## Search over strain along [010] under uniaxial stress for a target uniaxial stress in TaNbP2 (Imm2)

Calculations with PBE in GPAW serve to locate the strain along [010] under uniaxial stress at which TaNbP2 (Imm2) reaches a uniaxial stress of 1.2 GPa, within 0.2 GPa. The available settings were limited to -1, -0.5, +0.5 and +1 %.

With the setting at +1 %, the first result is 2.4 GPa. With the value too high, the choice of the next setting follows from the fact that more stretching needs more tensile stress. It is +0.5 %, with a result of 1.3 GPa. That result lies close enough to 1.2 GPa, so no further run is needed.